# Search for the biaxial strain in the (11-20) plane at which ScAlN2 (R-3m) reaches a given volume per atom

Task: find the biaxial strain in the (11-20) plane at which the volume per atom of ScAlN2 (R-3m) reaches 10.32 Å³, within 0.02 Å³. Each run calculates the volume per atom with PBE in VASP. The available settings are -1, 0, +1 and +2 %. Runs at other settings are not possible.

Starting at +1 %, the result is 10.16 Å³.
The value is too low, and stretching a crystal usually gives it more volume. The next setting is therefore +2 %, with a result of 10.32 Å³.
This meets the target 10.32 Å³ within the tolerance. The search ends here, after two runs.